Out of 12 crystals that contain tantalum, we want the one with a transverse speed of sound of 2.9 km/s, within 0.1 km/s. Calculations use PET-OMat-S in UPET 0.3.1 and treat one candidate at a time. For each candidate we already have the mean atomic mass, which is shown here.

```
candidate    structure  mean atomic mass (u)
TaWN              P3m1                126.27
Ta2SiGe           Pmmm                115.65
Ta2Ni5Pd5         Pmmm                 98.96
TaMoN             P3m1                 96.97
Zr2TaCo2Si3     Cmc2_1                 70.69
Zr2TaMoB8         Pmmm                 45.49
Ta3Co2NiSi3       P3m1                 89.30
Ta3Al3C5      P6_3/mmc                 62.17
Ta8Co           I4/mmm                167.39
Ti3TaCu2        P4/mmm                 75.27
Zr2TiTaSi8        C222                 53.00
TiTaPb2O6         Pmm2                 73.92
```

Earlier results for crystals that contain tantalum show that those with a higher mean atomic mass mostly have a lower transverse speed of sound. We use this to decide which candidate to try next.

1. The first calculation, for Ta3Co2NiSi3, gives 2.5 km/s.
2. With the value too low, the next choice is Ti3TaCu2, which has a lower mean atomic mass of 75.27 u and gives 2.3 km/s.
3. For Ti3TaCu2 the rule of thumb fails, since its result lies further from the target. Other factors besides the mean atomic mass matter, and the search continues. As the value falls short of the target, the next candidate is chosen with a lower mean atomic mass. This is Ta3Al3C5 (62.17 u), which yields 3.7 km/s.
4. Fitting a straight line to the last two results points to a mean atomic mass of about 69.66 u. The nearest candidate left is Zr2TaCo2Si3 with 70.69 u, and we find 3.6 km/s.
5. The value exceeds the target. Next is TiTaPb2O6, with a higher mean atomic mass, namely 73.92 u. The calculation gives 2.8 km/s.

This crystal matches the target of 2.9 km/s, and the search ends after five runs.